## Finding a crystal with a wanted mean nearest-neighbour distance among crystals of space group Pm

Which of these 14 crystals of space group Pm reaches a mean nearest-neighbour distance of 2.405 Å, to within 0.020 Å? To find out, we run MACE-MPA-0+D3(BJ) calculations in MACE 0.3.16, one crystal after another. To guide the choice, here is the known mean atomic mass of each candidate.

```
candidate   mean atomic mass (u)
GaIn5As5P                   87.5
W2Mo2Se5S3                  87.6
Ga8Te2Se5S                  77.5
CdGeI4                     115.4
Zn5Cd3O8                    49.5
Mg2BrCl3                    39.1
W2Mo2SeS7                   71.9
GaIn3P4                     67.3
Mg2Zn5CdO8                  38.5
Ba2SrTi3O9                  43.3
Mg3Zn4CdO8                  35.9
Cd8TeSe3S4                  87.0
Zn3Cd2HgS6                  67.8
Si3Ge2SnN8                  32.9
```

In earlier results for crystals of space group Pm, the mean nearest-neighbour distance was mostly larger where the mean atomic mass was higher. We use that to pick the next candidate.

We start with GaIn5As5P, which gives 2.559 Å.

The result is above the target. Next is Ga8Te2Se5S, whose mean atomic mass is lower at 77.5 u, and it comes out at 2.459 Å.

Drawing a straight line through the two latest results, we expect the target near a mean atomic mass of 72.1 u. The closest remaining candidate is W2Mo2SeS7 (71.9 u), which gives 2.412 Å.

Since the value is within the tolerance, this is the crystal the search was meant to find.